The question is which biaxial strain in its plane gives WMoTe4 (single layer) a minimum direct gap of 0.99 eV, with a tolerance of 0.01 eV. Runs with PBEsol in Quantum ESPRESSO 7.5 settle it. We can run the calculation only at 0, +0.5, +1 and +2 %.

We begin at 0 % and obtain 1.15 eV.

With the first run at the outermost setting and its value too high, all remaining settings lie on a single side. The calculation therefore continues with +1 %, which yields 1.07 eV.

The last two runs, joined by a straight line, point to roughly +2.00 %. We choose +2 %, the nearest available setting, and find 0.99 eV.

The result is close enough to the target of 0.99 eV, so no further run is needed.

The table that follows records each of these runs, arranged in the order in which they took place.

| strain (%) | minimum direct gap (eV) |
|---|---|
| 0 | 1.15 |
| 1 | 1.07 |
| 2 | 0.99 |